At which share of La replaced by Bi does the volume per atom of La2ScAlO6 (I4/m) reach 12.096 Å³, within 0.008 Å³? Calculations with SevenNet-0 in SevenNet answer this. Only the values 0, 25, 50, 75 and 100 % can be sampled in the calculations.

The starting point is 50 %. It gives 12.179 Å³.

The result is above the target. A single run cannot show the direction, so the next run is at 0 %. It gives 12.248 Å³.

The step was in the wrong direction. Going the other way, to 100 %, gives 12.097 Å³.

The value is within the tolerance. No further runs are needed. The search took three runs.